At which biaxial strain in the (0001) plane does the minimum direct gap of MoS2 (R3m) reach 1.71 eV, within 0.01 eV? LDA calculations in Elk answer this. The crystal structures were relaxed beforehand with PBE+D3(BJ). The entries for this crystal cover -1, -0.5, 0, +0.5 and +1 % and no other settings.

Starting at 0 %, the run gives 1.77 eV.

This is too high, and one run does not show which way to go, so a second run is made at −0.5 %. It gives 1.83 eV.

A straight line through the last two runs reaches the target at about +0.50 %. The nearest available setting, +0.5 %, gives 1.71 eV.

This satisfies the tolerance. No more settings are tried.

The table below gives every run in the order it was made.

```
strain (%)  minimum direct gap (eV)
0                              1.77
−0.5                           1.83
0.5                            1.71
```